Bismuth-doped crystals that contain oxygen: selection by gap between filled and empty levels

Question: which of 15 bismuth-doped crystals that contain oxygen has a gap between filled and empty levels of 0.25 eV, within 0.03 eV? The gap between filled and empty levels is calculated with r2SCAN+D3(BJ)-ATM in the unnamed plane-wave code, one candidate at a time. Table: distance to the site's neighbours for each candidate, from earlier calculations.

| candidate | crystal structure | defect | mean distance to neighbours (Å) |
|---|---|---|---|
| ZrGeO4 | P4/nbm | Bi-doped, cell of 24 atoms | 2.0904 |
| Ba3In2SeO5 | P4/mmm | Bi-doped, cell of 44 atoms | 3.9039 |
| Sn2O3 | – | Bi-doped, sheet, cell of 30 atoms | 2.3505 |
| Ca3SiO | Imma | Bi-doped, cell of 40 atoms | 3.3993 |
| GeSnO4 | Cmmm | Bi-doped, cell of 24 atoms | 2.1646 |
| In2Ge2O7 | C2/m | Bi-doped, cell of 33 atoms | 2.0796 |
| TiO2 | I4_1/amd | Bi-doped, cell of 30 atoms | 2.1505 |
| Mg2GeO4 | spinel | Bi-doped, cell of 56 atoms | 2.0876 |
| ZrO2 | rutile | Bi-doped, cell of 24 atoms | 2.2128 |
| ScTaO4 | P2/c | Bi-doped, cell of 24 atoms | 2.0960 |
| Ca3SnO | Pm-3m | Bi-doped, cell of 40 atoms | 3.4331 |
| CdSnO3 | Pnma | Bi-doped, cell of 40 atoms | 2.1784 |
| ZrSiO4 | I4_1/amd | Bi-doped, cell of 48 atoms | 2.0280 |
| HfO2 | P4_2/nmc | Bi-doped, cell of 48 atoms | 2.1728 |
| HgO | Pnma | Bi-doped, cell of 32 atoms | 2.2729 |

Since earlier results for bismuth-doped crystals that contain oxygen mostly pair a larger distance to the site's neighbours with a smaller gap between filled and empty levels, the search is guided by the distance to the site's neighbours. For Bi-doped GeSnO4, the first candidate, the gap between filled and empty levels is 0.00 eV. To raise the result, the next crystal has a smaller distance to the site's neighbours: Bi-doped In2Ge2O7, 2.0796 Å, giving 0.53 eV. Since the value is too high, the next candidate has a larger distance to the site's neighbours: Bi-doped TiO2, with 2.1505 Å. Result: 0.27 eV. That is the crystal we were looking for, found after three runs.